The goal is the biaxial strain in the (001) plane at which Ba2TiSnO6 (P4/mmm) has a density of 6.749 g/cm³, to within 0.007 g/cm³. Each run uses PBEsol in VASP. The choice of setting is limited to -1.5, -1, -0.5 and 0 %.

The first setting tried is -1.5 %. It yields 6.793 g/cm³. The value so far is too high. Since stretching a crystal usually lowers its density, the next setting is -0.5 %. It gives 6.704 g/cm³. The linear estimate from the last two runs is about -1.01 %. We take -1 %, the nearest available, and obtain 6.748 g/cm³. Close enough to the target of 6.749 g/cm³. The search ends after three runs.